# Adjusting biaxial strain in the (100) plane to reach a given mean nearest-neighbour distance in CdPd2Pt (C2/m)

For CdPd2Pt (C2/m), the biaxial strain in the (100) plane giving a mean nearest-neighbour distance of 2.767 Å, within 0.001 Å, is located through PET-MAD-S 1.6 calculations in UPET. Calculations can be set up at 0, +0.75, +1.5 and +2.25 % and at no other settings.

The search begins at 0 %, with a result of 2.780 Å. The first run already used a setting at the end of the range, and its value came out too high. That leaves only the settings on one side of it, so the next run uses +0.75 %. It gives 2.775 Å. A straight line through the last two runs reaches the target near +1.95 %. The nearest available setting, +2.25 %, gives 2.767 Å. The result lies within the tolerance, and no further runs are needed.